Selecting from crystals of space group I-42d by mean nearest-neighbour distance

We search among 10 crystals of space group I-42d for one with a mean nearest-neighbour distance of 2.45 Å within 0.05 Å, computing one candidate at a time with PET-MAD-S 1.6 in UPET 0.3.1.

For each candidate we already know the mean atomic mass, given below:

```
candidate  mean atomic mass (u)
CuPN2                        31
SnPb3                       185
GaAlN2                       31
GeSnP2                       63
Sn3Pb                       141
CdPbP2                       95
CdPbAs2                     117
AlInP2                       51
ScAgSe2                      78
CuSiP2                       38
```

Earlier results indicate that, among crystals of space group I-42d, the mean nearest-neighbour distance is mostly larger when the mean atomic mass is higher. We let this guide the search. Candidate one is CuPN2, which yields 1.76 Å. This is too low, so we take a crystal with a higher mean atomic mass next: CdPbAs2, whose mean atomic mass is 117 u. It gives 2.67 Å. A linear estimate from the last two results places the target near a mean atomic mass of 96 u. We take CdPbP2, the closest remaining candidate at 95 u, and obtain 2.58 Å. A straight line through the last two results puts the target at a mean atomic mass of about 63 u. Among the remaining candidates GeSnP2 comes nearest (63 u), and it gives 2.45 Å. The value meets the target of 2.45 Å within the tolerance, so this crystal is the one we want.